# The formation energy of crystals that contain lanthanum: locating a match

We look for a crystal with a formation energy of -3.07 eV/atom within 0.08 eV/atom among 11 crystals that contain lanthanum. Each candidate gets its own PBE calculation in VASP. The table below lists the mean nearest-neighbour distance for each candidate, taken from earlier calculations.

\begin{tabular}{lrr}
\hline
candidate & structure & mean nearest-neighbour distance (Å) \\
\hline
LaCl3 & P6\_3/m & 2.96 \\
LaBi & NiAs type & 3.37 \\
LaYAl2O6 & Pm & 1.96 \\
LaRuBi2O6 & R3 & 2.17 \\
LaFeS3 & R3m & 2.40 \\
LaGaO3 & cubic perovskite & 2.12 \\
LaTiSO2 & P4/mmm & 2.25 \\
La2CrAlO6 & R-3 & 2.03 \\
La2Te2BrCl & P2\_1/c & 3.14 \\
La2ZnNiS6 & R-3 & 2.45 \\
LaYCo6Sn4 & P6/mmm & 2.66 \\
\hline
\end{tabular}

To choose candidates, we use a trend from earlier results: among crystals that contain lanthanum, a larger mean nearest-neighbour distance mostly comes with a higher formation energy.

The search begins with LaRuBi2O6 and obtains -1.54 eV/atom. That is too high, so we take a crystal with a smaller mean nearest-neighbour distance: LaYAl2O6, with 1.96 Å. It gives -3.06 eV/atom. That matches the target -3.07 eV/atom within the tolerance, and the search stops at this crystal after two runs.